For BaSr2P2O8 (R-3m), the biaxial strain in the (0001) plane is to be found at which the band gap equals 6.73 eV to within 0.03 eV. The question is answered by calculations with HSE06@PBE, using GPAW. The geometries were taken from an earlier relaxation with PBE. No settings other than 0, +1.5, +3 and +4.5 % were considered in the calculations.

The search is started at 0 %, where 7.06 eV is obtained.
A value that was too high was obtained in the first run, which used one of the two extreme settings. The remaining candidates all lay on one side, and +3 % was taken next. The result was 6.74 eV.
This value lies within the tolerance, so the search was concluded after two runs.